The task is to find which of 9 sheets that contain selenium has a minimum direct gap of 0.7 eV, within 0.1 eV. The minimum direct gap is calculated with r2SCAN+rVV10 in VASP, one candidate at a time.

The table below lists the mean nearest-neighbour distance of each candidate, as known from earlier calculations.

| candidate | form | mean nearest-neighbour distance (Å) |
|---|---|---|
| WSeS | 2 layers | 2.45 |
| SnSe | 3 layers | 2.73 |
| Ge2Bi2Se5 | 2 layers | 2.83 |
| Sc2Ge2Se5 | 2 layers | 2.71 |
| Zr2HfSnSe8 | single layer | 2.67 |
| Pt2Se3S | single layer | 2.45 |
| Ge2BiSbSe5 | parallel, Se over Se | 2.80 |
| InSe | turned 180°, Se over Se | 2.64 |
| GeSe | 3 layers | 2.55 |

In earlier results for sheets that contain selenium, the crystals whose mean nearest-neighbour distance is larger mostly have a minimum direct gap that is smaller. This trend guides the choice. We begin with Sc2Ge2Se5 and obtain 1.0 eV. Since the value is too high, the next candidate is Ge2BiSbSe5, with a larger mean nearest-neighbour distance of 2.80 Å. Its result is 0.7 eV. This crystal is therefore the one we were looking for.